### Finding the biaxial strain in the (0001) plane at which GaBiO4 (P3_121) reaches a target strain normal to the plane

The strain normal to the plane of GaBiO4 (P3_121) depends on the biaxial strain in the (0001) plane. Using PBE in VASP, we search for the setting that brings it to −1.412 %, within 0.100 %. The setup permits calculations at -3, -1.5, +1.5 and +3 %, and no other values can be chosen.

The run at −3 % serves as a starting point and gives 1.615 %. Because the current value is too high and a crystal that is stretched in a plane usually gets thinner across it, the setting is moved accordingly. The run at −1.5 % gives 0.760 %.

A straight line through the last two runs reaches the target at about +2.3 %. The nearest available setting is +3 %, which gives −1.355 %. This result lies within the tolerance of the target, and the search ends here.